### ZrTiPb2O6 (Amm2): setting the volume per atom by changing the biaxial strain in the (001) plane

For ZrTiPb2O6 (Amm2), the biaxial strain in the (001) plane is changed until the volume per atom is 14.931 Å³, within 0.007 Å³. All runs are done with MACE-MPA-0 in MACE. Only the values -2.25, -1.5, -0.75 and 0 % can be sampled in the calculations.

At 0 %, the first run gives 14.879 Å³. Run one used the outermost setting, and the value came out too low. The remaining settings are all on one side. The search moved to -0.75 %. This run gave 14.930 Å³. This meets the target of 14.931 Å³ within the tolerance. The search ends.